Search over share of S replaced by Se for a prescribed formation energy of SiS2 (I-42d)

The aim here is to find the share of S replaced by Se for which SiS2 (I-42d) has a formation energy of -0.4676 eV/atom, to within 0.0100 eV/atom. Calculations were carried out with GPAW at the PBEsol level. Runs are available at 0, 25, 50, 75 and 100 % and at no other settings.

At 0 %, the calculated value is -0.6611 eV/atom.

An undershoot at the very first run, which used the outermost setting, leaves a single direction open. Moving one step in that direction, to 50 %, gives -0.5262 eV/atom.

A linear estimate based on the last two points places the target near 72 %. We therefore ran at 75 %, the closest setting available, and obtained -0.4634 eV/atom.

This meets the target within the tolerance, and the search is therefore complete.

A full record of the runs, in the order in which they were made, is given below.

| share replaced (%) | formation energy (eV/atom) |
|---|---|
| 0 | -0.6611 |
| 50 | -0.5262 |
| 75 | -0.4634 |